## Selection from crystals that contain niobium by volume per atom

This search targets a volume per atom of 11.962 Å³, within 0.300 Å³, among 12 crystals that contain niobium. Each candidate is calculated separately with LDA in VASP. The following table gives the known mean atomic mass of every candidate.

| candidate | structure | mean atomic mass (u) |
|---|---|---|
| NbSi2 | P6_422 | 49.69 |
| TaNbH2O6 | R-3 | 37.19 |
| La3NbO7 | Cmcm | 56.51 |
| NbCr2WN2 | P4/nmm | 68.13 |
| NbB | rock salt | 51.86 |
| Ba2NbBiO6 | Fm-3m | 67.25 |
| K2TaNbSe6 | P4/mmm | 82.59 |
| NbRuN2 | P2/m | 55.50 |
| Nb2CrCN2 | P-3m1 | 46.31 |
| TaNbGe | P3m1 | 115.50 |
| HfNbCN | R3m | 74.35 |
| TaNbMo2O8 | Cmm2 | 49.48 |

The choice of the next candidate follows a trend seen in earlier results for crystals that contain niobium: a higher mean atomic mass mostly accompanies a larger volume per atom. The first candidate is Ba2NbBiO6, with a volume per atom of 15.437 Å³. To lower the result, the search moves to a lower mean atomic mass with NbB (51.86 u), which gives 11.800 Å³. The search concludes with this crystal, which matches the target.